**A screen of films with (10-10) faces that contain germanium by work function**

The question is which of 10 films with (10-10) faces that contain germanium has a work function of 4.526 eV, within 0.020 eV. The work function is calculated with PBE in VASP, one candidate at a time. Values of the mean nearest-neighbour distance, known from earlier calculations, are given for each candidate in the table below.

| candidate | crystal structure | film | mean nearest-neighbour distance (Å) |
|---|---|---|---|
| Cr3Ge3Te4S2(10-10) | – | 11 Å, S at the surface | 2.61 |
| CrGeTe2(10-10) | – | 11 Å, Te at the surface | 2.83 |
| GePb2C(10-10) | P6_3mc | 10.7 Å | 2.43 |
| Ni2Ge(10-10) | P6_3/mmc | 7.0 Å | 2.37 |
| Cr3GeSb2(10-10) | – | 10 Å, Ge at the surface | 2.62 |
| Y2Au2GeSn(10-10) | – | 8 Å, Ge at the surface | 2.79 |
| Mg5Ge(10-10) | R32 | 9.4 Å | 2.84 |
| TiPdGe(10-10) | P-62m | 9.6 Å | 2.57 |
| Ni2Ge3(10-10) | P-3m1 | 10.5 Å | 2.39 |
| ZnGeN2(10-10) | R-3m | 4.3 Å | 1.90 |

Earlier results for films with (10-10) faces that contain germanium show that those with a larger mean nearest-neighbour distance mostly have a smaller work function, and this guides the choice of candidates. The search opens with Mg5Ge(10-10), at 3.537 eV. Since the result falls short of the target, the next choice is Ni2Ge(10-10), whose mean nearest-neighbour distance of 2.37 Å is smaller. It yields 4.745 eV. The last two results, taken along a straight line, suggest a mean nearest-neighbour distance of roughly 2.46 Å. Among the candidates left, GePb2C(10-10) with 2.43 Å is the closest match and gives 4.288 eV. Following a straight line through the two latest results, the target lies at a mean nearest-neighbour distance near 2.40 Å, so Ni2Ge3(10-10) (2.39 Å), the nearest remaining candidate, is tried and gives 4.513 eV. This crystal meets the target of 4.526 eV, so the search ends after four runs.